Which of the films that contain silicon has the wanted work function

We searched 14 films that contain silicon for one with a work function of 3.281 eV, within 0.050 eV, computing the work function of each candidate in turn with PBE in GPAW 26.7.0.

For each candidate the mean nearest-neighbour distance is already known from earlier calculations:

| candidate | crystal structure | film | mean nearest-neighbour distance (Å) |
|---|---|---|---|
| HfTiSi4(001) | – | 9 Å, Hf at the surface | 2.581 |
| TiMoSi2Ge2(110) | F222 | 4.2 Å | 2.580 |
| TiMoSi2(100) | – | 8 Å, Ti at the surface | 2.449 |
| Ba2Sc2AlSi2Ge(010) | – | 8 Å, Al at the surface | 2.767 |
| Pd2SiGe(010) | Pmc2_1 | 6.3 Å | 2.441 |
| TaSi2(0001) | P6_222 | 11.0 Å | 2.598 |
| RuSi(001) | P2_13 | 9.5 Å | 2.423 |
| ZrTiSi2Ge2(110) | F222 | 8.8 Å | 2.568 |
| Ta2Si(101) | I4/mcm | 7.9 Å | 2.587 |
| TiPdSi2(010) | P2_1/m | 3.5 Å | 2.459 |
| CrSi(11-20) | P6_3/mmc | 8.3 Å | 2.337 |
| CoNiSi4(101) | P4/mmm | 12.4 Å | 2.313 |
| SiC(10-10) | NiAs type | 12.5 Å | 2.012 |
| WSiC2(10-10) | P6_3mc | 8.1 Å | 1.897 |

Earlier results for films that contain silicon show that those with a larger mean nearest-neighbour distance mostly have a smaller work function, which guides the choice among these candidates. We started with CoNiSi4(101), which gives 4.893 eV. The value is above the target, and the next candidate therefore has a larger mean nearest-neighbour distance. For Ba2Sc2AlSi2Ge(010), with 2.767 Å, the result is 3.310 eV. This is within the tolerance, so the crystal sought has been found after two runs.